## Matching a target band gap within a set of crystals that contain indium

Search among 11 crystals that contain indium for a band gap of 0.935 eV, within 0.030 eV. Method: PBE in Elk 10.4.9, one candidate per run. The calculations use structures relaxed earlier with PBEsol.

The table lists the mean atomic mass of each candidate, known beforehand.

| candidate | structure | mean atomic mass (u) |
|---|---|---|
| YScIn2N4 | P3m1 | 52.4 |
| AlIn2AsP2 | P3m1 | 65.6 |
| InN | zinc blende | 64.4 |
| In2Sn | antifluorite | 116.1 |
| GaInAsP | P-4m2 | 72.6 |
| ScAlGaInN4 | P2/m | 39.1 |
| GaIn2Sb3 | I-4m2 | 110.8 |
| InGe | zinc blende | 93.7 |
| InBi | P4/nmm | 161.9 |
| InCuO2 | P6_3/mmc | 52.6 |
| Sc5In2N7 | I4/mmm | 39.5 |

For crystals that contain indium, earlier results indicate that band gaps mostly fall as mean atomic masses rise. Candidates are chosen accordingly.

1. Candidate 1, InCuO2: band gap 0.389 eV.
2. The value is too low. ScAlGaInN4, with a lower mean atomic mass of 39.1 u, comes next and gives 0.933 eV.

This crystal is the one sought. Search complete.